To find the share of Si replaced by Ge at which Si5SnC6 (Cm) has a volume per atom of 11.475 Å³ (within 0.070 Å³), I ran a series of r2SCAN calculations with GPAW. Only 0, 20, 60, 80 and 100 % are available as settings for the runs.

A first calculation at 0 % comes out at 11.244 Å³. The first run used the setting at the very end of the range, and its result was too low, so the search continued with the settings on the only side left, beginning with 60 %. It gave 12.058 Å³.

A linear estimate from the last two results points to roughly 17 %. Running at 20 %, the nearest setting to that, gives 11.519 Å³. That meets the target within the tolerance, so we can stop here.